Calculations with PBEsol in CP2K 2026.2, one candidate at a time, are to find which of 14 crystals of space group Pm that contain nitrogen has a minimum direct gap of 2.22 eV within 0.10 eV. Earlier calculations give the formation energy of each candidate, as listed in the table below.

| candidate | formation energy (eV/atom) |
|---|---|
| HfSn2N4 | −0.364 |
| SiC2N4 | 0.129 |
| Sn2CN4 | 0.713 |
| ZrSi5N8 | −1.132 |
| Si4GeSnN8 | −0.706 |
| ZrSn2N4 | −0.289 |
| Si5PbN8 | −0.669 |
| Ge2SnN4 | 0.070 |
| HfSi5N8 | −1.180 |
| Hf2SiN4 | −1.368 |
| Zr2SiN4 | −1.225 |
| GeSn2N4 | 0.230 |
| Si5GeN8 | −1.006 |
| HfGe2N4 | −0.616 |

Among crystals of space group Pm that contain nitrogen, a higher formation energy has mostly come with a smaller minimum direct gap in earlier results, which guides the selection.

Starting with Zr2SiN4, the result is 1.81 eV. The result is too low, which points to a lower formation energy. The next candidate is therefore Hf2SiN4, with a formation energy of −1.368 eV/atom, and it gives 2.17 eV. This crystal matches the target, and the search ends here.